Our aim is a crystal with a minimum direct gap of 0.31 eV, within 0.04 eV, among 11 crystals of space group P3m1 that contain selenium. We calculate candidates one after the other with rev-vdW-DF2 in CP2K 2026.2.

Earlier calculations give the volume per atom for each candidate, as the table lists.

| candidate | volume per atom (Å³) |
|---|---|
| Zr2Se3S | 24.6 |
| HfSn2Se3S3 | 24.5 |
| WMoTeSe3 | 22.4 |
| W2SeS3 | 18.8 |
| Hf4Se7S | 24.8 |
| ZrSn2Se3S3 | 24.6 |
| ZrHfSnSe6 | 25.9 |
| In4Se3S | 29.4 |
| SiSeS | 20.0 |
| Mo4Se5S3 | 19.9 |
| HfPtSe3S | 23.1 |

Earlier results for crystals of space group P3m1 that contain selenium show that those with a larger volume per atom mostly have a smaller minimum direct gap, and this guides the choice.

We start with W2SeS3, which gives 1.36 eV. The result is too high, so we move to a crystal with a larger volume per atom: ZrHfSnSe6, with 25.9 Å³. It gives 0.92 eV. We are above the target and move to a larger volume per atom: In4Se3S, at 29.4 Å³, yields 0.23 eV. After three runs, the search stops here. The results point to a volume per atom between 25.9 Å³ and 29.4 Å³ for the wanted crystal, yet no untried candidate lies in that interval. The nearest value comes from In4Se3S, with 0.23 eV.